# Target electron affinity among films that contain aluminium

Which of 10 films that contain aluminium has an electron affinity of 4.21 eV, to within 0.03 eV? Calculations with PBE+D3(BJ) in SIESTA, one candidate at a time, answer this. Before these calculations, all structures had been relaxed using PBEsol.

From previous calculations, the band gap of each candidate is as follows.

| candidate | crystal structure | film | band gap (eV) |
|---|---|---|---|
| GaAlAs2(11-20) | P3m1 | 4.0 Å | 1.96 |
| Al4AsP3(010) | Cm | 7.8 Å | 1.29 |
| LiAlO2(11-20) | R-3m | 11.2 Å | 3.68 |
| AlGa2As3(100) | Imm2 | 8.1 Å | 1.10 |
| AlP(10-10) | wurtzite | 10.0 Å | 1.83 |
| Al4Ga2Sb3As3(11-20) | – | 9 Å, As at the surface | 0.85 |
| Al2GaAs3(100) | I-4m2 | 10.1 Å | 0.77 |
| AlIn2P3(100) | Imm2 | 8.1 Å | 1.43 |
| Al4Ga2Sb3P3(11-20) | – | 9 Å, P at the surface | 0.67 |
| Al2GaSb3(11-20) | – | 9 Å, Sb at the surface | 0.70 |

For films that contain aluminium, previous results suggest that the electron affinity is usually smaller when the band gap is larger. This steers the search. We start with LiAlO2(11-20), which gives 2.15 eV. The value falls short of the target, which points to a smaller band gap. The next candidate is Al4Ga2Sb3P3(11-20), with 0.67 eV, giving 4.24 eV. That makes this the crystal we were after, and the search is complete.